Which of 13 crystals of space group C2/m has an effective hole mass of 0.553 mₑ, within 0.060 mₑ? The effective hole mass is calculated for one candidate at a time, with r2SCAN in the unnamed plane-wave code. The table below lists the band gap of every candidate, taken from earlier calculations.

```
candidate    band gap (eV)
Sc3AlN4               0.70
Mg2ZnHg3O6            1.91
Y3Sc2AlN6             0.69
Na7Ag2P3              0.61
Y2Si2Se7              0.85
GeSn3O8               1.76
Sc2AlN3               0.88
Ca2TaN3               1.24
BeSn2Pb3Te6           0.32
Sc2Si2O7              4.95
Ti3GeO8               1.86
YSc4N5                0.40
HfSiGe2O8             3.17
```

Since earlier results for crystals of space group C2/m show that a larger band gap mostly comes with a larger effective hole mass, the candidates are chosen with this in mind.

The search opens with BeSn2Pb3Te6. Its effective hole mass is 0.227 mₑ.

The value is below the target, which points to a larger band gap. Accordingly, Y2Si2Se7 (band gap 0.85 eV) is calculated and gives 0.589 mₑ.

This crystal is therefore the one that was sought, and the search ends here.